**Progress report: share of Pt replaced by Ni and the lattice parameter b of AuPdPt2 (Pmm2)**

The question for AuPdPt2 (Pmm2) is at which share of Pt replaced by Ni its lattice parameter b reaches 4.3821 Å, within 0.0200 Å. I am answering it with EAM calculations in LAMMPS 22 Jul 2025. I have set up calculations at 0, 25, 50, 75 and 100 % only. Settings between these values are not possible.

I started at 50 %, which gives 4.4867 Å. That is too high, but from one run I cannot yet say which way the setting should change. A second run at 100 % gives 4.3180 Å. From a straight line through the two most recent points, the target should be near 81 %. Running at 75 %, the closest available setting, gives 4.3832 Å. That is close enough to the target of 4.3821 Å, and the search ends here.